To find the share of Be replaced by Li giving BeF2 (P3_121) a maximum gap near the Fermi level of 8.3 eV (tolerance 0.1 eV), a series of PBE calculations was carried out in the unnamed code. Runs can be carried out at 0, 5.56, 11.11 and 16.67 %, and nowhere in between.

A first run at 11.11 % yields 7.8 eV. The value is below the target. One run alone does not indicate the direction, so a second is made at 5.56 %, giving 8.0 eV.

The change was in the right direction but insufficient. At 0 %, further along, the result is 8.3 eV. This meets the target within the tolerance, so the search is complete after three runs.